I am searching for the biaxial strain in the (001) plane that brings the volume per atom of Al2Ga2SbN3 (Pm) to 14.04 Å³, within 0.02 Å³. Each run is an LDA calculation in CP2K. For this, I am restricted to runs at -2.25, -1.5, -0.75 and 0 %.

Run 1 at 0 %: 14.30 Å³.

So far the result is too high. I know that stretching a crystal usually gives it more volume, so the next setting to try was −0.75 %. It gave 14.18 Å³.

The last two runs, joined by a straight line, point to about −1.62 %. The closest I can take is −1.5 %, which gives 14.05 Å³.

That matches 14.04 Å³ within tolerance. Done.